Finding the biaxial strain in the (001) plane that gives Sr3Ti2O7 (I4/mmm) a chosen band gap

This search looks for the biaxial strain in the (001) plane at which the band gap of Sr3Ti2O7 (I4/mmm) equals 1.85 eV, to within 0.01 eV. All runs are done with PBE in Quantum ESPRESSO. The search is limited to the settings -2, -1, 0, +1 and +2 %, since runs are possible there and nowhere else.

At 0 %, the first value is 1.91 eV.

The value is too high. With only one run the direction is unknown, so the next run is at −2 %. It gives 2.05 eV.

By a linear estimate from the last two runs, the target lies at about +0.9 %. The next run uses the nearest setting, +1 %, and gives 1.85 eV.

That lies within the tolerance around the target of 1.85 eV. The search stops here.

The following table gives each run in sequence, from first to last.

| strain (%) | band gap (eV) |
|---|---|
| 0 | 1.91 |
| −2 | 2.05 |
| 1 | 1.85 |